### Which of the crystals that contain thallium has the wanted elastic constant C11

Among 9 crystals that contain thallium, one with an elastic constant C11 of 48 GPa is wanted. Results within 3 GPa count as a match. The elastic constant C11 comes from SevenNet-0 calculations in SevenNet, done for one candidate after another.

Earlier calculations provide the volume per atom of all candidates. These values are listed below.

<table>
<tr><th>candidate</th><th>volume per atom (Å³)</th></tr>
<tr><td>TlBiF4 (P-42_1m)</td><td>22.80</td></tr>
<tr><td>YTlAgAuO4 (P-6m2)</td><td>17.14</td></tr>
<tr><td>TlAgO2 (R-3m)</td><td>17.10</td></tr>
<tr><td>TlBiTe2 (R-3m)</td><td>36.35</td></tr>
<tr><td>Tl2O3 (R-3c)</td><td>15.07</td></tr>
<tr><td>AlTlAsP (P3m1)</td><td>26.24</td></tr>
<tr><td>LiTl2FeF6 (P-3m1)</td><td>16.26</td></tr>
<tr><td>Ba4TlCdSn2 (R-3m)</td><td>39.01</td></tr>
<tr><td>InTlS2 (P6_3/mmc)</td><td>24.79</td></tr>
</table>

Among crystals that contain thallium, a larger volume per atom mostly goes with a lower elastic constant C11. This is known from earlier results. It helps us choose the next candidate.

The first candidate is Tl2O3. Its elastic constant C11 comes out as 173 GPa.

The value lies above the target. A crystal with a larger volume per atom is therefore next. This is Ba4TlCdSn2, at 39.01 Å³. The result is 30 GPa.

Following a linear estimate, the target should lie at a volume per atom of about 36.00 Å³. No remaining crystal is closer to this than TlBiTe2, at 36.35 Å³. Its result is 46 GPa.

The result lies within the tolerance. This crystal is the answer, found after three runs.